## A hunt through crystals that contain zinc for a target minimum optical phonon frequency

Out of 12 crystals that contain zinc, which one comes to a minimum optical phonon frequency of 188.5 cm⁻¹, within 3.0 cm⁻¹? We check the candidates one after another with PBEsol in VASP.

The table below collects the bulk modulus of each candidate, taken from earlier calculations.

| candidate | structure | bulk modulus (GPa) |
|---|---|---|
| Zn2BeCd3S6 | P3m1 | 68.60 |
| MgZnCdTe3 | P6_3mc | 41.42 |
| LuZnInNi | F-43m | 103.38 |
| Mg2Zn3SeS4 | R3m | 66.52 |
| ZnAgPt2 | Pmmm | 195.30 |
| ZnNi3 | Cu3Au type | 196.53 |
| ZnCd2SeS2 | P3m1 | 62.48 |
| Zn5SeS4 | Cm | 76.00 |
| Zn3Se2S | I-4m2 | 69.48 |
| Zn5TeSe2S2 | I-4m2 | 66.43 |
| ZnNi2Pb | Heusler | 130.30 |
| Zn2GaIn3O8 | R-3m | 155.34 |

Past results for crystals that contain zinc point the way, since a higher bulk modulus in these crystals has mostly come with a higher minimum optical phonon frequency.

1. First up is Zn2BeCd3S6, and its minimum optical phonon frequency is 30.5 cm⁻¹.
2. The value lies below the target. A crystal with a higher bulk modulus should help, so ZnAgPt2 (195.30 GPa) is next, giving 75.9 cm⁻¹.
3. The result is below the target, so we turn to a crystal with a higher bulk modulus, namely ZnNi3 (196.53 GPa), which gives 186.7 cm⁻¹.

That settles it: this crystal is the one we were after.